### Target density of Si2N2O (Cmc2_1): search over pressure

At which pressure does the density of Si2N2O (Cmc2_1) reach 3.122 g/cm³, within 0.020 g/cm³? Calculations with PBEsol in VASP answer this. The settings open to calculation are 0, 4, 8 and 12 GPa, and no others.

The search starts at 0 GPa, with a result of 2.773 g/cm³. The value so far is too low. Since pressure raises the density, the next run uses 4 GPa, which gives 2.869 g/cm³. A linear estimate through the last two results gives about 14.5 GPa. Nearest available is 12 GPa: 3.115 g/cm³. This is within the tolerance. The search is complete after three runs.